## Targeting a prescribed Fermi velocity of NaInO (P4/mmm) via the biaxial strain in the (001) plane

We determine the biaxial strain in the (001) plane at which the Fermi velocity of NaInO (P4/mmm) reaches 5.752 ×10⁵ m/s within 0.020 ×10⁵ m/s, using PBEsol calculations in VASP. Calculations are available only at the following settings: -1, 0, +1 and +2 %.

The first run, at 0 %, gives 5.916 ×10⁵ m/s. The result is above the target. A single run does not indicate the direction, so -1 % is tested next, giving 6.076 ×10⁵ m/s.

The linear estimate is +1.0 %. The nearest setting, +1 %, is calculated next and gives 5.760 ×10⁵ m/s. This agrees with the target within the tolerance. The search ends after three runs.